Search among crystals of four elements for a given minimum direct gap

12 crystals of four elements. Looking for a minimum direct gap of 0.923 eV (within 0.090 eV). One calculation per candidate, SCAN+rVV10 in VASP. Crystal structures: relaxed with r2SCAN first. The values here were calculated on those.

Each candidate's mean atomic mass is already available. Here it is.

```
candidate,mean atomic mass (u)
ZrZnCu2Se4 (I-42m),74.9
ZnIn4P4S (R3m),68.1
AlGa4As2P3 (R3m),54.9
CuCSN (P6_3mc),30.4
BeAg2SnSe4 (I-4),82.4
TaVBi2O8 (P2/c),64.8
CuTeCN (P6_3mc),54.3
MgSn2Pb3Te6 (C2/m),137.4
AlB4As2P3 (R3m),31.3
TaBi2SbO8 (P2/c),70.7
Zn2SiSnO6 (R3),37.4
GaCuSeS (P-4),61.1
```

Earlier results on crystals of four elements: as the mean atomic mass rises, the minimum direct gap mostly falls. A higher mean atomic mass usually means a smaller minimum direct gap. This guides which candidate to try. Began with CuTeCN, which gives 1.503 eV. Over target, so higher mean atomic mass next. Candidate TaBi2SbO8, mean atomic mass 70.7 u. Result: 3.029 eV. Wrong direction with TaBi2SbO8, despite its mean atomic mass. Keep searching. Over target, so higher mean atomic mass next. Candidate MgSn2Pb3Te6, mean atomic mass 137.4 u. Result: 0.666 eV. Under target, so lower mean atomic mass next. Candidate BeAg2SnSe4, mean atomic mass 82.4 u. Result: 0.735 eV. This is below the target, so a crystal with a lower mean atomic mass is next: ZrZnCu2Se4, with 74.9 u. It gives 0.979 eV. This is the crystal we were looking for. The search ends.